**Looking for the strain along [010] under uniaxial stress that gives Ge2N2O (Cmc2_1) the wanted minimum direct gap**

At which strain along [010] under uniaxial stress does the minimum direct gap of Ge2N2O (Cmc2_1) come to 5.17 eV, give or take 0.01 eV? We answer this with PBE0@PBE runs in GPAW. Before these calculations, all structures had been relaxed with PBEsol. The available settings are limited to -2, -1, 0, +1 and +2 %, and the answer must be sought among these.

Run 1 at -2 % gives 5.20 eV.
Since the first run already used an extreme setting and its value was too high, the search can only move one way. 0 % is next and gives 5.17 eV.
Close enough to 5.17 eV, so we're done.